The task was to find which of 12 crystals that contain zirconium has a bulk modulus of 121 GPa, within 7 GPa. The bulk modulus was calculated for one candidate at a time with PET-OMat-S in UPET.

The formation energy of each candidate was already known from earlier calculations and is listed below.

| candidate | formation energy (eV/atom) |
|---|---|
| Zr5SnN6 (C2/m) | -1.310 |
| Zr2Ti5C3N4 (R3m) | -1.371 |
| SrZrBi2 (R-3m) | -0.539 |
| ZrTiNbN3 (P3m1) | -1.493 |
| ZrSi (rock salt) | -0.698 |
| ZrVSe4 (P4/mmm) | -0.672 |
| Zr2Ti3N5 (Immm) | -1.746 |
| ZrCo6Si6 (P6/mmm) | -0.598 |
| Zr3Hf5S4 (Cm) | -1.049 |
| Zr4HfTi2WN8 (I4/mmm) | -1.542 |
| ZrTi2NbN4 (P4/mmm) | -1.536 |
| ZrTiSiN (R3m) | -1.087 |

The choice was guided by earlier results for crystals that contain zirconium, among which a higher formation energy mostly went with a lower bulk modulus. A first calculation for ZrTi2NbN4 returned 262 GPa. Since the value exceeded the target, ZrSi was chosen for its higher formation energy of -0.698 eV/atom. The result was 109 GPa. Since the value fell short of the target, Zr3Hf5S4 was chosen for its lower formation energy of -1.049 eV/atom. The result was 123 GPa. This crystal matched the requirement, and the search ended after three runs.